**The density of crystals of space group P-62m and a search for a target value**

There are 14 crystals of space group P-62m to choose from, and the one wanted has a density of 3.7 g/cm³, to within 0.4 g/cm³. Its density is found by calculations with LDA in SIESTA, done for one candidate after another. For every candidate, the mean atomic mass is already available, as shown below.

```
candidate    mean atomic mass (u)
Na2Nb3TeS6                     54
Al2Pd                          53
ZrRuP                          74
HfCoB                          83
Mg2SnF6                        31
Al2Ni                          38
Mg4AsBr3Cl2                    48
NaLi2Te3                       70
NbRuB                          68
PdPtSi                        110
Na5LiSe6                       50
Na5LiTe6                       74
TiCoGe                         60
Ni6Si2B                        47
```

For crystals of space group P-62m, previous calculations suggest that a higher mean atomic mass usually goes together with a higher density. The search made use of this trend. The first candidate is HfCoB, and its density comes out as 12.3 g/cm³. The result lies above the target, so Mg2SnF6 is tried next, as its mean atomic mass is lower (31 u). It gives 4.0 g/cm³. The result is within the tolerance, which means this crystal is the answer, found after two runs.